# Finding the share of Si replaced by Sn at which La2AuPt3Si4 (Amm2) reaches a target density of states near the Fermi level

We sought the share of Si replaced by Sn at which the density of states near the Fermi level of La2AuPt3Si4 (Amm2) reaches 0.486 states/eV per atom, within 0.002 states/eV per atom, using PBEsol calculations in VASP. Only the settings 0, 25, 50, 75 and 100 % are accessible in the present set of runs.

A first calculation at 25 % results in 0.429 states/eV per atom.

This is too low. Since one run does not show which direction to take, a second run was made at 75 %, giving 0.486 states/eV per atom. No further settings were tried, as this value falls within the tolerance. The search thus required two runs.